Calculations (HSE06@PBE, GPAW 26.7.0) are used to find at which pressure the minimum direct gap of PbSe (rock salt) equals 0.62 eV, to within 0.01 eV. Relaxation of the structures had been done with r2SCAN in advance. Calculations can be carried out at 0, 1, 2 and 4 GPa and at no other settings.

The first run is made at 0 GPa. Result: 0.69 eV.
With the first value too high and the first setting already at the edge of the range, all remaining candidates lie on one side. The run at 2 GPa followed, giving 0.55 eV.
The last two runs, joined by a straight line, put the target near 1.0 GPa. At 1 GPa, the nearest available setting, 0.62 eV is obtained.
This falls within the tolerance, so no further settings were tried.